# Finding the strain along [001] under uniaxial stress at which PbTiO3 (P4mm) reaches a target phonon-limited hole mobility at 300 K

I looked for the strain along [001] under uniaxial stress that brings the phonon-limited hole mobility at 300 K of PbTiO3 (P4mm) to 86.2 cm²/(V s), within 0.6 cm²/(V s), using PBEsol in Quantum ESPRESSO and trying one setting after another. The mobility also draws on other calculations: HSE06 bands from VASP, and GGA electron–phonon couplings from Quantum ESPRESSO. Runs are possible only at -1.5, -0.75, 0, +0.75 and +1.5 %, so that is the set of settings to choose from.

At 0 %, the first calculation came out at 83.1 cm²/(V s). Since the result was too low and one point alone gives no direction, I added a run at -1.5 %, which came out at 88.7 cm²/(V s).

On a straight line through the previous two points the target falls at about -0.83 %. Taking the nearest setting, -0.75 %, gave 85.9 cm²/(V s). Since this lies within the tolerance, the search was complete after three runs.

All of the runs described so far are listed below, from first to last.

```
strain (%)  hole mobility at 300 K (cm²/(V s))
0                                         83.1
-1.5                                      88.7
-0.75                                     85.9
```